Screening crystals of four elements by effective hole mass

The target is an effective hole mass of 0.39 mₑ with a tolerance of 0.05 mₑ, among 13 crystals of four elements. Calculations use LDA in GPAW 26.7.0 with local orbitals, one candidate at a time. The calculations start from structures that had already been relaxed with PBEsol.

The band gap of every candidate is known from earlier calculations and listed below.

\begin{tabular}{lr}
\hline
candidate & band gap (eV) \\
\hline
MgBeCd2Se4 (Pmm2) & 1.2 \\
Al3Ga2InSb6 (Pm) & 0.5 \\
CaGaInTe4 (I-4) & 0.6 \\
BeCdSeS (R3m) & 1.7 \\
CsNaPb2I6 (P4/mmm) & 1.2 \\
MgAg2SiTe4 (I-4) & 0.7 \\
ZnBeCd2Se4 (Pmm2) & 1.0 \\
Al3Ga2InP6 (Pm) & 1.4 \\
Li5PS4Cl2 (Amm2) & 2.7 \\
SiGeN2O (Cm) & 3.8 \\
MgCdSeS (R3m) & 1.4 \\
Al2In2SeS3 (Pm) & 1.3 \\
AlGaAsP (P3m1) & 1.1 \\
\hline
\end{tabular}

The choice follows a trend from earlier results for crystals of four elements: where the band gap is larger, the effective hole mass is mostly larger as well.

1. The first candidate is MgBeCd2Se4, with an effective hole mass of 0.26 mₑ.
2. Since the value falls short of the target, we pick Al3Ga2InP6, with a larger band gap of 1.4 eV. Its result is 0.30 mₑ.
3. A straight line through the two latest results reaches the target at a band gap near 1.9 eV. BeCdSeS has the closest band gap of the remaining crystals, 1.7 eV, and yields 0.36 mₑ.

This crystal is the one that was looked for, so the search ends after three runs.